Calculations with PBE in Quantum ESPRESSO were used to determine at which strain along [110] under uniaxial stress the minimum direct gap of PbTiO3 (P4mm) came to 2.40 eV, within 0.03 eV. Relaxation of the crystal structures had been carried out beforehand with PBEsol. Runs could be performed only at -1.6, -0.8, 0, +0.8 and +1.6 %.

The first run, at +0.8 %, gave 2.14 eV. The value was too low. Since one run alone did not show which way to go, a second run followed at 0 %, giving 2.25 eV. A linear estimate from the last two runs put the target at about −1.09 %, so the next run was made at the nearest available setting, −0.8 %. It gave 2.40 eV. This met the target within the tolerance, which concluded the search.

For reference, the runs were gathered in the following table in chronological order.

```json
[
  {"strain (%)": 0.8, "minimum direct gap (eV)": 2.14},
  {"strain (%)": 0, "minimum direct gap (eV)": 2.25},
  {"strain (%)": -0.8, "minimum direct gap (eV)": 2.40}
]
```